This search covers 12 crystals that contain carbon and targets a density of 13.4 g/cm³ within 0.3 g/cm³. The density is calculated for each candidate in turn, with PBE in the unnamed code.

For all candidates, the mean atomic mass is known in advance:

```
candidate   structure  mean atomic mass (u)
Zr2Si2C         P-3m1                 50.13
Ti2RuC3         P-3m1                 38.81
Sn3C            Fm-3m                 92.04
Ti3C             Immm                 38.90
Si2C3           P-3m1                 18.44
SiGe3C4          P3m1                 36.75
Hf3C       Cu3Au type                136.87
Ru3C2           P-3m1                 65.45
Cd2C3            R-3m                 52.17
ZrC4           P6/mmm                 27.85
Sr2TiC2        P6/mmm                 49.43
Mo4C3            R-3m                 59.98
```

Earlier results for crystals that contain carbon show that those with a higher mean atomic mass mostly have a higher density, which guides our choice among them.

Starting with Sn3C, we obtain a density of 6.9 g/cm³.

The value is too low, and Hf3C, having a higher mean atomic mass of 136.87 u, is therefore examined. It gives 13.3 g/cm³.

That matches the target of 13.4 g/cm³, so this is the crystal sought.